# Search among crystals of three elements for a given elastic constant C13

This search looks for an elastic constant C13 of 159 GPa, within 4 GPa, among 10 crystals of three elements. Each candidate is calculated in turn, using SevenNet-l3i5 in SevenNet 0.13.0.

Earlier calculations provide the volume per atom for all candidates, as listed here.

| candidate | structure | volume per atom (Å³) |
|---|---|---|
| Fe3Pd3Pt2 | P-4m2 | 14.1 |
| TaNbN2 | P321 | 11.7 |
| Ti3InO6 | R3 | 11.6 |
| Ca6MgTl | R-3m | 34.6 |
| Co2NiRu3 | P4/mmm | 12.1 |
| TiW2B6 | R-3m | 8.8 |
| Ti4CrN5 | I4/m | 9.5 |
| Si3Pb3N8 | R3 | 13.2 |
| Pd4GePb | P-6m2 | 16.9 |
| Mg4CdO5 | I4/mmm | 10.7 |

The search relies on a rule for crystals of three elements. From earlier results, those with a larger volume per atom mostly show a lower elastic constant C13.

The first candidate is Fe3Pd3Pt2. Its elastic constant C13 comes out as 106 GPa.

Too low. We pick a candidate with a smaller volume per atom, TiW2B6 (8.8 Å³). The result is 181 GPa.

A linear estimate from the last two results gives a volume per atom of about 10.4 Å³. The closest remaining candidate is Mg4CdO5, at 10.7 Å³. The result is 101 GPa.

A straight line through the last two results puts the target at a volume per atom of about 9.3 Å³. Among those left, Ti4CrN5 comes nearest (9.5 Å³). It gives 161 GPa.

This crystal is the match. The search took four runs.